# A search among crystals of three elements for a specified minimum direct gap

Among 12 crystals of three elements, a crystal with a minimum direct gap of 3.05 eV, within 0.10 eV, is sought. The candidates are calculated individually with r2SCAN in GPAW. The geometries were not optimised in these runs but taken from relaxations performed with PBE.

Each candidate is listed below together with its known mean atomic mass.

| candidate | structure | mean atomic mass (u) |
|---|---|---|
| Ge2Bi2Te5 | Cm | 133.5 |
| SnPbO3 | P4mm | 74.8 |
| TiSnO4 | I-4m2 | 38.4 |
| CsPbCl3 | cubic perovskite | 89.3 |
| TiSiO4 | F-43m | 23.3 |
| AlAgTe2 | I-42d | 97.5 |
| NaLi2F3 | I4/mmm | 15.6 |
| K8SeS3 | Pm-3m | 40.7 |
| ZnCdSe2 | R3m | 83.9 |
| PbZrO3 | P4mm | 69.3 |
| InAlN2 | P4/mmm | 42.5 |
| GaIn2P3 | Cc | 65.4 |

In earlier results for crystals of three elements, the mean atomic mass and the minimum direct gap mostly move in opposite directions, so that a higher mean atomic mass tends to accompany a smaller minimum direct gap. This informs the choice of candidate.

1. AlAgTe2 is calculated first. Its minimum direct gap is 1.54 eV.
2. The result is too low, so a crystal with a lower mean atomic mass is taken next: PbZrO3, with a mean atomic mass of 69.3 u. It gives 3.05 eV.

This is the crystal that was sought, and the search ends here.